Question: which strain along [111] under uniaxial stress brings the uniaxial stress of BeTe (zinc blende) to 3.24 GPa, within 0.30 GPa? Method: GFN1-xTB in tblite 0.8.0. The settings that can be computed are -2, -1, +1 and +2 %.

First run: 1.73 GPa at +1 %. The last result was too low. The choice of the next setting follows from the fact that more stretching needs more tensile stress. That setting is +2 %. It yields 3.42 GPa.

That is within the allowed distance from 3.24 GPa. The search is complete. By interpolation, exactly 3.24 GPa corresponds to about +1.89 %.